Which of 13 crystals that contain oxygen has a mean nearest-neighbour distance of 1.93 Å, within 0.02 Å? I calculate the mean nearest-neighbour distance candidate by candidate with SevenNet-l3i5 in SevenNet.

For every candidate I already have the mean atomic mass:

| candidate | structure | mean atomic mass (u) |
|---|---|---|
| BaLiPrTeO6 | F-43m | 51 |
| KZnCO3F | P-6m2 | 26 |
| YAl2GaO6 | R3 | 31 |
| Ca2MgCd2HgO6 | Cm | 52 |
| Ag2PbO2 | C2/c | 91 |
| Ge3SnO8 | C2/m | 39 |
| LuY5Ta2O14 | C2/m | 55 |
| Nb3VO8 | Pmmm | 38 |
| Bi2SeO2 | I4/mmm | 106 |
| Sr3ZrHf2O9 | P4/mmm | 57 |
| Hf2SiGeO8 | I-4 | 49 |
| Cd2Os2O7 | Fd-3m | 65 |
| Zn2SbAsO7 | C2/m | 40 |

For crystals that contain oxygen, earlier results show the mean atomic mass and the mean nearest-neighbour distance mostly rising together: a higher mean atomic mass, a larger mean nearest-neighbour distance. I choose the candidates with this in mind. Run 1: BaLiPrTeO6, with a mean nearest-neighbour distance of 2.14 Å. The last value is too high. I continue with KZnCO3F, whose mean atomic mass of 26 u is lower, and get 1.72 Å. Drawing a straight line through the last two results gives a mean atomic mass of about 38 u for the target. Of those left, Nb3VO8 is closest, at 38 u. The result is 2.02 Å. From a straight line through the previous two points, I expect the target at a mean atomic mass of roughly 34 u. I calculate YAl2GaO6 (31 u), the nearest one left, and obtain 1.94 Å. With this crystal the target is met, and I end the search after four runs.